The question: at which biaxial strain in the (100) plane does the minimum direct gap of Pb3TeSe2 (C2/c) reach 0.53 eV, within 0.01 eV? Calculations with PBE in VASP answer it. Only the settings -2.4, -1.6, -0.8 and 0 % are open to us.

The first run, at 0 %, gives 0.56 eV.

The first run used an extreme setting. Its value is too high. Only settings on one side remain. The next run uses -0.8 %. It gives 0.53 eV. This falls within the tolerance. No further runs are needed.